Out of 15 crystals of two elements, which one has an elastic constant C11 of 118 GPa within 10 GPa? Candidates are calculated one at a time with PW91 in VASP to answer this.

Here are the values of volume per atom for the candidates, all from earlier calculations:

| candidate | structure | volume per atom (Å³) |
|---|---|---|
| ScTe | NiAs type | 25.792 |
| Li3Cd | Fm-3m | 18.381 |
| Li3Au | Fm-3m | 15.692 |
| SiGe | zinc blende | 22.120 |
| CdS | zinc blende | 26.060 |
| HfRu | CsCl type | 17.093 |
| FeRu | CsCl type | 12.887 |
| FeNi3 | Cu3Au type | 11.112 |
| InN | rock salt | 13.049 |
| AlCo | CsCl type | 11.585 |
| TiRu | CsCl type | 14.631 |
| ScSe | NiAs type | 20.818 |
| SiSn5 | P-3m1 | 33.887 |
| GaAs | wurtzite | 23.691 |
| TaNb | CsCl type | 18.346 |

Earlier results for crystals of two elements show that those with a larger volume per atom mostly have a lower elastic constant C11, which helps guide the choice of the next candidate.

The first candidate is TiRu, and its elastic constant C11 comes out at 414 GPa. That is too high, so the next candidate should have a volume per atom that is larger: CdS, with 26.060 Å³. It gives 67 GPa. A linear estimate from the last two results points to a volume per atom of roughly 24.380 Å³. The nearest remaining crystal is GaAs (23.691 Å³), and its result is 121 GPa. This crystal fits the requirement, so no further candidates need to be checked.